# Adjusting biaxial strain in the (001) plane to obtain a given density for Sc8AlInN10 (P2/m)

For Sc8AlInN10 (P2/m), we seek the biaxial strain in the (001) plane that brings the density to 4.680 g/cm³, allowing a deviation of 0.020 g/cm³. The values come from UPET calculations with PET-MAD-S 1.6. Calculations are available at 0, +1.5, +3 and +4.5 % and at no other settings.

We begin at 0 %, where the calculation yields 4.802 g/cm³. It is known that stretching a crystal usually lowers its density. Given a value that is too high, the search turns to +3 %, where the result is 4.579 g/cm³. A straight line through the last two runs reaches the target at about +1.6 %. The nearest available setting is +1.5 %, which gives 4.689 g/cm³. Since this falls within the tolerance, the search is complete.